The aim is to find the biaxial strain in the (001) plane that brings the minimum direct gap of AlGa2B2N5 (Imm2) to 2.976 eV, within 0.010 eV. Each run is an LDA calculation in VASP. Structural relaxation was done beforehand, with rVV10. For reference, the available settings are -3.6, -2.4, -1.2 and 0 %, and no others.

The first run, at 0 %, gives 2.836 eV.

Since the first run already used the outermost setting and fell short, only one side of the range is left to try. With -1.2 %, the value comes out at 2.903 eV.

A linear estimate based on the two most recent runs points to about -2.5 %. Running at the nearest setting, -2.4 %, gives 2.978 eV.

That is close enough to the target of 2.976 eV, and the search stops here.